**Which of the crystals that contain lead meets a target minimum direct gap**

To find a minimum direct gap of 0.563 eV, within 0.100 eV, among 11 crystals that contain lead, we evaluate the candidates one at a time with HSE03 in VASP 6.6.1. A prior relaxation with r2SCAN supplies the crystal structures for these calculations. The following table gives the known mean atomic mass of all candidates.

| candidate | structure | mean atomic mass (u) |
|---|---|---|
| Pb5TeSe2S2 | I-4m2 | 139 |
| ZrSnPb2O6 | P4mm | 72 |
| TlPbI3 | Cmcm | 158 |
| Pb3Te2S | I4/mmm | 151 |
| ZnPbTeS | R3m | 108 |
| Ag2PbO2 | C2/c | 91 |
| Li2PbO2 | C2/c | 51 |
| Sr2MgPb2O7 | P-42_1m | 60 |
| ZrHf2Pb3O9 | P4/mmm | 81 |
| Sc2PbB2S7 | R32 | 45 |
| Sc2PbB2Se7 | R32 | 73 |

Earlier results for crystals that contain lead show that those with a higher mean atomic mass mostly have a smaller minimum direct gap, and this guides the choice of the next candidate. We begin with Sc2PbB2S7 and obtain 2.976 eV. The value lies above the target, and Pb5TeSe2S2, with a higher mean atomic mass of 139 u, comes next. The calculation yields 0.765 eV. From the last two results, a linear estimate places the target at a mean atomic mass of about 148 u. We choose Pb3Te2S, whose mean atomic mass of 151 u is nearest, and obtain 0.610 eV. The search ends with Pb3Te2S, whose value of 0.610 eV meets the target after three runs.